## A search over biaxial strain in the (0001) plane for a chosen mean nearest-neighbour distance of Ga2TeSe (P-6m2)

This search concerned the biaxial strain in the (0001) plane needed for Ga2TeSe (P-6m2) to reach a mean nearest-neighbour distance of 2.5032 Å, within 0.0010 Å. The mean nearest-neighbour distance was calculated with PET-OMat-S+D3(BJ), using UPET. Only the settings -3, -2, -1 and 0 % were available for the runs.

The first value obtained, at 0 %, was 2.5169 Å.
Because stretching a crystal usually moves its atoms apart, and the value obtained so far was too high, the appropriate next setting was -1 %. It gave 2.5098 Å.
Drawing a straight line through the last two results placed the target near -1.9 %. The closest setting available was -2 %, and it gave 2.5032 Å.
The search was therefore finished, having reached 2.5032 Å within the tolerance.

Each run described above appears in the table below, ordered by when it was made.

```
strain (%)	mean nearest-neighbour distance (Å)
0	2.5169
-1	2.5098
-2	2.5032
```